# Matching a target formation energy within a set of crystals that contain bismuth

The 12 candidates are crystals that contain bismuth, and the aim is a formation energy of -0.991 eV/atom within 0.100 eV/atom. Calculations use PBEsol in VASP, one candidate per run.

Earlier calculations give the following values of mean nearest-neighbour distance for the candidates.

| candidate | structure | mean nearest-neighbour distance (Å) |
|---|---|---|
| CuAgSnBi | P3m1 | 2.689 |
| LaScTiBiO6 | Pm | 1.998 |
| Sr2ScBiO6 | R-3 | 2.169 |
| AlRuBi2O6 | R-3 | 2.020 |
| TiFeBi2O6 | R-3 | 2.058 |
| Ni3CuSn2Bi | Cm | 2.521 |
| Cd2Bi2O7 | Fd-3m | 2.155 |
| CdSiBi2 | P3m1 | 2.721 |
| BaBiO3 | Fm-3m | 2.331 |
| TaBiO4 | P-4m2 | 2.132 |
| Cd2AgBiO4 | Pmc2_1 | 2.162 |
| Rb3Bi2 | C2/c | 3.427 |

Earlier results for crystals that contain bismuth show that those with a larger mean nearest-neighbour distance mostly have a higher formation energy. This was used to guide the choice.

For Cd2AgBiO4, taken first, the formation energy is -0.804 eV/atom. Above target, so the next candidate has a smaller mean nearest-neighbour distance: TiFeBi2O6 at 2.058 Å, giving -1.755 eV/atom. From a straight line through the two latest results, a mean nearest-neighbour distance of about 2.142 Å is expected to meet the target. TaBiO4, with 2.132 Å, is nearest among the remaining ones. Result: -2.074 eV/atom. The rule of thumb fails for TaBiO4: its result lies further from the target. The mean nearest-neighbour distance therefore does not decide alone. More candidates follow. To bring the result up, Cd2Bi2O7 is calculated next, with a larger mean nearest-neighbour distance of 2.155 Å. It gives -0.960 eV/atom. This crystal meets the target. The search was completed in four runs.